### Which biaxial strain in the (0001) plane yields the wanted volume per atom in Ga3B2SbAs4 (R3m)

The goal is the biaxial strain in the (0001) plane at which Ga3B2SbAs4 (R3m) has a volume per atom of 19.8 Å³, to within 0.1 Å³. Each run uses PET-OMAD-S in UPET. Calculations can be done for -1, 0, +1 and +2 % and for no other setting.

We start at +2 % and get 20.4 Å³.

The result is too high, and stretching a crystal usually gives it more volume. So 0 % is the next setting. It yields 19.8 Å³.

The target is 19.8 Å³, and this result lies within the tolerance. We stop here.